# Share of Ba replaced by Ca and the volume per atom of BaZrO3 (I4/mcm)

The question here is at which share of Ba replaced by Ca the volume per atom of BaZrO3 (I4/mcm) comes within 0.08 Å³ of 13.43 Å³. I answered it with PBEsol calculations in Quantum ESPRESSO 7.5. My runs can be set up at 0, 25, 50, 75 and 100 % and nowhere else.

At 100 %, the first run gives 13.00 Å³.

At the extreme setting used first, the result was too low. I therefore turned to the remaining side and ran 75 %, which gives 13.41 Å³.

I accepted this value, since it lies within the tolerance, and made no further runs.